This search asks at which biaxial strain in its plane the maximum zone-centre phonon frequency without LO shift of TaS2 (single layer) reaches 385.5 cm⁻¹, within 0.5 cm⁻¹. PBE calculations in CP2K 2026.2 answer it. For this question, the data set offers runs at 0, +1, +2 and +4 % and nowhere else.

We start at +1 % and obtain 383.1 cm⁻¹.

Since the value is too low and one run gives no direction, the next run goes to +4 %. It returns 375.3 cm⁻¹.

The last two runs, joined by a straight line, point to about +0.1 %. The closest available setting, 0 %, gives 385.7 cm⁻¹.

The result is close enough to the target, and no further run is needed.